## Share of Se replaced by S needed to reach a target refractive index for TaCu3Se4 (P-43m)

Sought here is the share of Se replaced by S that gives TaCu3Se4 (P-43m) a refractive index of 2.54 within 0.01. The values come from r2SCAN in the unnamed plane-wave code. Sampling is restricted to 0, 25, 50, 75 and 100 %, with nothing in between.

Starting at 50 % yields 2.49. One point cannot show which way raises the value, so a second run is made at 0 %: 2.57. Drawing a straight line through the last two points puts the target near 19 %, so 25 % comes next and gives 2.53. The target of 2.54 is met within the tolerance, and the search is complete after three runs.